## Al2O3 (R-3c): setting the formation energy by share of Al replaced by In

The question is which share of Al replaced by In brings the formation energy of Al2O3 (R-3c) to -2.32 eV/atom, within 0.07 eV/atom. Calculations with revPBE+D3(BJ) in SIESTA 5.4.2 answer it. The available settings are 0, 25, 50, 75 and 100 %. No others can be run.

Starting at 75 % yields -1.89 eV/atom. Too high. A probe at 100 % is needed to find the direction. It yields -1.58 eV/atom. The linear estimate from the last two runs is about 40 %. The closest setting on offer is 50 %. The result is -2.27 eV/atom. This is within the tolerance. The search ends.